### Search for a target elastic constant C33 among crystals of space group R3m

Calculations with PET-MAD-S 1.6 in UPET 0.3.1 are used to identify, among 9 crystals of space group R3m, a crystal with an elastic constant C33 of 45.6 GPa, within 10.0 GPa. Candidates are taken one at a time.

Earlier calculations give the following values of mean nearest-neighbour distance for the candidates.

| candidate | mean nearest-neighbour distance (Å) |
|---|---|
| VWCS | 2.21 |
| MgRuP2 | 2.30 |
| In5As4N | 2.49 |
| NaAgBrCl | 2.83 |
| BaSrBrN | 2.84 |
| Cd4HgTe5 | 2.84 |
| Al4Sb2PN | 2.31 |
| Al8Bi4As3P | 2.52 |
| ZrTiCS | 2.32 |

The choice was guided by a trend found in earlier results for crystals of space group R3m: where the mean nearest-neighbour distance is larger, the elastic constant C33 is mostly lower.

1. For the first candidate, Al4Sb2PN, the elastic constant C33 comes out as 164.3 GPa.
2. To lower the result, a candidate with a larger mean nearest-neighbour distance is selected: Al8Bi4As3P (2.52 Å), giving 115.8 GPa.
3. A straight line through the last two results puts the target at a mean nearest-neighbour distance of about 2.82 Å. Of the remaining candidates, NaAgBrCl comes nearest, with 2.83 Å, and gives 47.9 GPa.

This crystal is therefore the one sought.